At which strain along [0001] under uniaxial stress does the volume per atom of Zr2Hf2CN3 (R3m) come to 12.143 Å³, within 0.008 Å³? I tried to answer this with PET-OMat-S calculations in UPET. Only the following settings could be computed: 0, +1, +2 and +3 %.

I began with +1 %, which gives 12.198 Å³. So far the value was too high. It is well established that stretching a crystal usually gives it more volume, so the next setting to try was 0 %, and it gave 12.142 Å³. This falls within the tolerance, and I stopped there. An interpolation between the runs suggests that exactly 12.143 Å³ is reached near +0.02 %.